Which of 9 crystals of three elements reaches a minimum direct gap of 1.095 eV, within 0.050 eV? To answer this, the minimum direct gap is calculated with LDA in FLEUR MaX-R8.1, one candidate after another. Before these calculations were carried out, the crystal structures had been relaxed with a different method, r2SCAN.

Each candidate's mean atomic mass is available beforehand and is given in the following table.

```
candidate  structure  mean atomic mass (u)
NaSbO3          Cmcm                  38.5
Ag2SnBr6       Fm-3m                  90.4
Hf3GeO8         Pmmm                  61.3
MgHfN2      I4_1/amd                  57.7
CaZn2As2       P-3m1                  64.1
Ca2OF2          Cmmm                  26.8
GaTlS2        I4/mcm                  84.6
MgWN2       P6_3/mmc                  59.0
MgZn2O3         P3m1                  33.8
```

Previous results for crystals of three elements suggest an opposing trend: where the mean atomic mass is higher, the minimum direct gap is mostly smaller, and the search draws on this. The search begins with Ca2OF2, whose minimum direct gap comes out as 3.140 eV. Since this is too high, a crystal with a higher mean atomic mass is taken next: GaTlS2, with a mean atomic mass of 84.6 u, which gives 0.552 eV. This falls short of the target, and the search therefore turns to a crystal with a lower mean atomic mass, namely CaZn2As2 (64.1 u). Its result is 0.293 eV. This result for CaZn2As2 departs from the expected trend and moves away from the target, a sign that other factors besides the mean atomic mass play a part. The search is therefore continued. Because the value is below the target, NaSbO3 is tried next, since its mean atomic mass of 38.5 u is lower. It returns 1.106 eV. This is accordingly the crystal that the search set out to find.